# Tuning the mean nearest-neighbour distance of NiPd (R-3m) by thickness of a film with (11-20) faces

Using SevenNet with SevenNet-0, we change the thickness of a film with (11-20) faces for NiPd (R-3m) until its mean nearest-neighbour distance lies within 0.0030 Å of 2.5082 Å. Runs can be done only at 5.3, 6.6, 8 and 9.3 Å.

At 5.3 Å, the first result is 2.4557 Å. Since the first run, at an extreme setting, came out too low, the search can only move in one direction. 8 Å is next and yields 2.4860 Å.

Right direction, too small a step. The next run is further on, at 9.3 Å, and gives 2.5080 Å. The result is close enough to 2.5082 Å, and the search ends here.